Searching crystals of space group P6/mmm for a chosen basal-plane product of resistivity and mean free path

In this example, the question is which of 9 crystals of space group P6/mmm has a basal-plane product of resistivity and mean free path of 13.09 ×10⁻¹⁶ Ω m², within 0.20 ×10⁻¹⁶ Ω m². We calculate the basal-plane product of resistivity and mean free path for one candidate at a time, using PBEsol in the unnamed plane-wave code. Here is the volume per atom of every candidate, taken from earlier calculations:

| candidate | volume per atom (Å³) |
|---|---|
| Ni3Sn2Sb | 16.87 |
| NiGe | 13.78 |
| In2Ni3Sn | 16.73 |
| SrB2 | 13.50 |
| BaSn5 | 30.88 |
| Li5Y | 21.47 |
| SrZn5 | 17.75 |
| SrGa2Au3 | 20.17 |
| AlB2 | 8.46 |

Among crystals of space group P6/mmm, those with a larger volume per atom have mostly shown a larger basal-plane product of resistivity and mean free path in earlier results. That rule guides the choice here.

1. To start, we calculate Ni3Sn2Sb and obtain 11.47 ×10⁻¹⁶ Ω m².
2. Because the result is too low, we choose Li5Y, whose volume per atom of 21.47 Å³ is larger. Its result is 13.98 ×10⁻¹⁶ Ω m².
3. Using a straight line through the two latest results, the estimate is a volume per atom of about 19.84 Å³. Of the candidates left, SrGa2Au3 (20.17 Å³) is closest, and its result is 16.83 ×10⁻¹⁶ Ω m².
4. The result for SrGa2Au3 moved away from the target, against the rule of thumb. So volume per atom is not all that counts, and the search continues. Because the result is too high, we choose SrZn5, whose volume per atom of 17.75 Å³ is smaller. Its result is 12.97 ×10⁻¹⁶ Ω m².

Here we have found the crystal we wanted, after four runs.